The question here is which of 8 crystals that contain gallium has a minimum direct gap of 0.976 eV, within 0.040 eV. The minimum direct gap is calculated one candidate at a time with PBE+D4 in CP2K 2026.2. From previous calculations, the mean nearest-neighbour distance is known for all of the candidates. These values are collected in the table.

| candidate | mean nearest-neighbour distance (Å) |
|---|---|
| GaIn2P3 (P3m1) | 2.453 |
| GaP (R-3m) | 2.287 |
| AlGa2Sb3 (P3m1) | 2.659 |
| GaInSe2 (R3m) | 2.575 |
| GaTlS2 (P-6m2) | 2.488 |
| Al3Ga2P5 (I-4m2) | 2.355 |
| Ga2SbP (P-4m2) | 2.465 |
| GaSe (R3m) | 2.462 |

For crystals that contain gallium, previous calculations suggest that a larger mean nearest-neighbour distance usually goes together with a smaller value of the minimum direct gap. The search made use of this trend. The first candidate is GaInSe2, and its minimum direct gap comes out as 0.310 eV. The result lies below the target, so GaIn2P3 is tried next, as its mean nearest-neighbour distance is smaller (2.453 Å). It gives 0.543 eV. This is too low, so the next candidate has a smaller mean nearest-neighbour distance: Al3Ga2P5, with 2.355 Å. It gives 1.632 eV. Since no untried candidate has a mean nearest-neighbour distance between 2.355 Å and 2.453 Å, which is where the results and the search rule place the wanted crystal, the search ends without a result. GaIn2P3 came closest, with 0.543 eV.